The search covers 13 crystals that contain rubidium. Goal: a mean nearest-neighbour distance of 3.008 Å, within 0.040 Å. Each candidate is run separately with LDA in GPAW 26.7.0.

Known in advance, the mean atomic mass of each candidate is listed below:

| candidate | structure | mean atomic mass (u) |
|---|---|---|
| Rb3ICl2 | P-6m2 | 76 |
| RbAlO2 | Fd-3m | 36 |
| RbYO2 | R-3m | 52 |
| Rb2PdTe2 | Immm | 107 |
| RbMnF3 | cubic perovskite | 39 |
| RbKSn2O3 | R-3m | 59 |
| RbLuO2 | R-3m | 73 |
| RbLuSe2 | R-3m | 105 |
| RbNaPb2I6 | P4/mmm | 128 |
| RbNa5S6 | Amm2 | 33 |
| Rb2AlInSe4 | I-42m | 79 |
| RbYS2 | R-3m | 60 |
| RbAuTe | P6_3/mmc | 137 |

The choice rests on earlier results for crystals that contain rubidium. There, the mean nearest-neighbour distance is mostly larger where the mean atomic mass is higher. To begin, RbKSn2O3 was calculated. It gives 2.283 Å. Too low. A crystal with a higher mean atomic mass comes next: RbNaPb2I6, at 128 u. It gives 3.322 Å. Joining the last two results by a straight line points to a mean atomic mass of roughly 107 u. Rb2PdTe2 lies nearest with 107 u and yields 2.995 Å. With this result, the crystal sought is identified.